Screening films that contain zirconium by density of states near the Fermi level

Our goal is a density of states near the Fermi level of 0.86 states/eV per atom, within 0.01 states/eV per atom, among 9 films that contain zirconium. We compute the density of states near the Fermi level of one candidate after another with r2SCAN in the unnamed code. The next table collects the mean nearest-neighbour distance for each candidate, as found in earlier calculations.

```
candidate        crystal structure                     film  mean nearest-neighbour distance (Å)
ZrHfN2(010)                   C2/m                    7.9 Å                               2.1609
ZrTa2C3(10-10)               P-3m1                    8.3 Å                               2.0839
ZrHfTiN3(11-20)               P3m1                    4.7 Å                               2.1251
ZrOs(110)                CsCl type                    7.0 Å                               2.7763
ZrTi2TaSi4(100)                  –  10 Å, Ta at the surface                               2.5485
ZrSi(100)                     Pnma                    3.5 Å                               2.5536
Zr3O2(10-11)                  R-3c                   11.5 Å                               2.1995
ZrMoN2(11-20)                P-6m2                    8.9 Å                               2.1129
Zr2WSi2(100)                P4/mbm                   10.0 Å                               2.5779
```

Earlier results for films that contain zirconium show that those with a larger mean nearest-neighbour distance mostly have a higher density of states near the Fermi level. We use this to guide the choice.

For ZrTa2C3(10-10), our first candidate, the density of states near the Fermi level is 0.28 states/eV per atom. The result falls short, so we pick ZrOs(110), whose mean nearest-neighbour distance is larger at 2.7763 Å. We obtain 0.86 states/eV per atom. So this is the crystal we want. The search takes two runs in total.